Which of 8 crystals that contain cadmium has a volume per atom of 16.52 Å³, within 0.60 Å³? We calculate the volume per atom with PET-OMAD-S in UPET 0.3.1, one candidate after another.

The table below lists the known mean atomic mass of every candidate.

| candidate | structure | mean atomic mass (u) |
|---|---|---|
| Cd3HgTe4 | P3m1 | 131.0 |
| ZnCdO2 | R3m | 52.4 |
| Ti2CdSi | I4/mmm | 59.1 |
| MgCd2Hg3S6 | Cm | 86.9 |
| Cd3Se2S | I-4m2 | 87.9 |
| Cd4TeSe2S | Cm | 95.9 |
| Ta2Zn3CdN6 | C2 | 62.9 |
| CdTe | NiAs type | 120.0 |

Earlier results establish a rule that holds for crystals that contain cadmium: the mean atomic mass and the volume per atom mostly rise together. This rule steers the search.

We begin with Cd3HgTe4, which gives 34.36 Å³. The result is too high. A lower mean atomic mass points to Ta2Zn3CdN6, with 62.9 u, and the calculation gives 11.91 Å³. To bring the result up, we take a crystal with a higher mean atomic mass, namely MgCd2Hg3S6 at 86.9 u. Its result is 24.61 Å³. After three runs, the search ends without a match. The results so far and the rule that guides the search place the wanted crystal at a mean atomic mass between 62.9 u and 86.9 u, yet none of the untried candidates falls in this range. The closest result is that of Ta2Zn3CdN6, at 11.91 Å³.